## Screening crystals of space group P-3m1 for band gap

Among 8 crystals of space group P-3m1, one with a band gap of 3.26 eV, to within 0.10 eV, is sought. Each candidate is calculated in turn with GLLB-SC in GPAW. Geometries were taken from a prior relaxation with r2SCAN+rVV10. The candidates and their known mean atomic masses are:

<table>
<tr><th>candidate</th><th>mean atomic mass (u)</th></tr>
<tr><td>Sc2Ge2Te5</td><td>97.02</td></tr>
<tr><td>Ge2Bi2Te5</td><td>133.47</td></tr>
<tr><td>HC</td><td>6.51</td></tr>
<tr><td>SiH</td><td>14.55</td></tr>
<tr><td>Sc2Ge2S5</td><td>43.94</td></tr>
<tr><td>Ge2P2Te5</td><td>93.91</td></tr>
<tr><td>GeH</td><td>36.82</td></tr>
<tr><td>GeSb4Te7</td><td>121.07</td></tr>
</table>

Earlier data on crystals of space group P-3m1 show that the band gap is mostly smaller where the mean atomic mass is higher. This holds for crystals of space group P-3m1 and directs the search.

The search starts with GeH, which gives 1.54 eV.

Too low, so the search moves to a lower mean atomic mass. HC, with 6.51 u, gives 5.91 eV.

A linear estimate from the last two results gives a mean atomic mass of about 24.89 u. Of the remaining candidates, SiH (14.55 u) is closest. It yields 3.24 eV.

The crystal matches the target of 3.26 eV. The search ends after three runs.